I look among 10 crystals of space group Pmm2 that contain selenium for one with a density of 4.470 g/cm³, to within 0.080 g/cm³. Each candidate is calculated in turn with r2SCAN in GPAW 26.7.0. Known mean atomic mass of each candidate:

```json
[
  {"candidate": "TlCuSeS", "mean atomic mass (u)": 94.74},
  {"candidate": "ZnHgSeS", "mean atomic mass (u)": 94.25},
  {"candidate": "HgPbTeSe", "mean atomic mass (u)": 153.59},
  {"candidate": "HgPbSeS", "mean atomic mass (u)": 129.71},
  {"candidate": "Cd2Ge2Te2SeS", "mean atomic mass (u)": 92.04},
  {"candidate": "MgPbSeS", "mean atomic mass (u)": 85.63},
  {"candidate": "MgZnTeSe", "mean atomic mass (u)": 74.06},
  {"candidate": "Zn2Cd2Te2SeS", "mean atomic mass (u)": 90.23},
  {"candidate": "Zn3HgTe2Se2", "mean atomic mass (u)": 101.23},
  {"candidate": "ZnHgTeSe", "mean atomic mass (u)": 118.14}
]
```

I go by a trend from earlier results for crystals of space group Pmm2 that contain selenium: the ones with a higher mean atomic mass mostly also have a higher density.

For Cd2Ge2Te2SeS, the first candidate, the density is 5.902 g/cm³. The result is too high. Next is MgZnTeSe, with a mean atomic mass of 74.06 u, which is lower. It gives 4.457 g/cm³. This is the crystal sought. Search finished after two runs.